Locating the strain along [010] under uniaxial stress at which BaSrTi2O6 (Cm) attains a given minimum direct gap

Using PBEsol in VASP, we determined the strain along [010] under uniaxial stress required for the minimum direct gap of BaSrTi2O6 (Cm) to equal 2.10 eV within 0.01 eV. Runs are available at -1.5, -1, -0.5 and 0 % and at no other settings.

An initial calculation at 0 % returned 2.06 eV. An extreme setting was used for the first run, and its value fell short of the target. The remaining candidates therefore all lay to one side of it. Moving to -1 % gave 2.13 eV. A straight line through the last two points reaches the target at about -0.57 %. The nearest available setting is -0.5 %, which gave 2.09 eV. With this value inside the tolerance, the search was concluded.

The following table gathers every run mentioned in this section, arranged in the order in which each was made.

```
strain (%)  minimum direct gap (eV)
0                              2.06
-1                             2.13
-0.5                           2.09
```